### Determination of the pressure that gives NiGe (Pnma) a specified density

Calculations with PBE in SIESTA 5.4.2 are used to find the pressure that brings the density of NiGe (Pnma) to 8.217 g/cm³ within 0.020 g/cm³. Calculations are available only at the following settings: 0, 3, 6 and 9 GPa.

The search begins at 3 GPa, which gives 8.042 g/cm³. The value so far is too low. Since pressure raises the density, the next run uses 6 GPa, which gives 8.213 g/cm³. The result is close enough to the target, and the search stops after two runs.